### Finding the thickness of a film with (001) faces that sets the minimum direct gap of Ga2O3 (C2/m)

This search determines the thickness of a film with (001) faces that brings the minimum direct gap of Ga2O3 (C2/m) to 2.022 eV (tolerance 0.010 eV). Each run is an r2SCAN calculation in VASP 6.6.1. Runs are available only at 5.6, 11.3, 16.9 and 22.6 Å.

At 22.6 Å, the starting point, the result is 1.725 eV.

A run at one limit of the range gave a value that is too low. The search can only move inward from there. Next comes 16.9 Å, with a result of 1.733 eV.

The last step went the right way but not far enough, so the next run is at 5.6 Å. It gives 2.024 eV.

This is within the tolerance, and the search ends.